Calculations with G0W0@PBE in VASP 6.6.1 are used to find which of 11 crystals that contain selenium has a band gap of 0.623 eV to within 0.030 eV, treating one candidate at a time. The underlying structures are those obtained from an earlier relaxation with r2SCAN+D3(BJ). The following table lists the candidates with their previously known mean atomic mass.

```
candidate  structure  mean atomic mass (u)
W2SeS3          Pmm2                    90
GaSe            C2/m                    74
W2SeS3        P2_1/m                    90
HfSeS           P3m1                    97
Mo2SeS3       P2_1/m                    61
In4TeSeS2       P3m1                    91
WMoTeSe2S         Pm                   100
Sn2SeS3          P-1                    69
SnSeS         P6_3mc                    77
W4Se3S5           Pm                    94
In2TeSe       P6_3mc                   109
```

In earlier results for crystals that contain selenium, the mean atomic masses and band gaps mostly move in opposite directions: a higher mean atomic mass goes with a smaller band gap. The search draws on this.

The first crystal taken up is W2SeS3 (P2_1/m), and its band gap is found to be 1.339 eV.

As the value is too high, a candidate with a higher mean atomic mass is selected, namely In2TeSe, with 109 u. Its result is 0.626 eV.

With this result inside the tolerance, the search identifies this crystal as the one sought.